### Setting the strain along [100] under uniaxial stress so that W2Mo2Se3S5 (Pm) has the required uniaxial stress

Problem: at which strain along [100] under uniaxial stress does the uniaxial stress of W2Mo2Se3S5 (Pm) reach 2.4 GPa, to within 0.5 GPa? This is answered by calculations with PBE+D3(BJ) in VASP. The runs are restricted to -2.4, -1.2, +1.2 and +2.4 %, and no other settings are available.

At −2.4 % the result is −5.3 GPa. The value so far is too low. Since more stretching needs more tensile stress, the next setting to try is −1.2 %, which gives −2.6 GPa. A straight line through the last two runs reaches the target at about +1.0 %. The nearest available setting is +1.2 %, which gives 2.4 GPa. The result agrees with the target of 2.4 GPa within the tolerance, so no further runs are needed.